Determination of the strain along [001] under uniaxial stress yielding a specified volume per atom for SnPbO3 (cubic perovskite)

A volume per atom of 13.54 Å³, within 0.01 Å³, was sought for SnPbO3 (cubic perovskite) by varying the strain along [001] under uniaxial stress. All runs were performed with PBEsol in VASP. No settings other than -2, -1, 0, +1 and +2 % can be used in the calculations.

At -2 %, the first calculation yielded 13.41 Å³.

Because stretching a crystal usually gives it more volume, a value that is too low indicates on which side the next setting should lie. Accordingly, 0 % was tried, with a result of 13.54 Å³. At 0 %, the result of 13.54 Å³ satisfies the target of 13.54 Å³, so that two runs sufficed.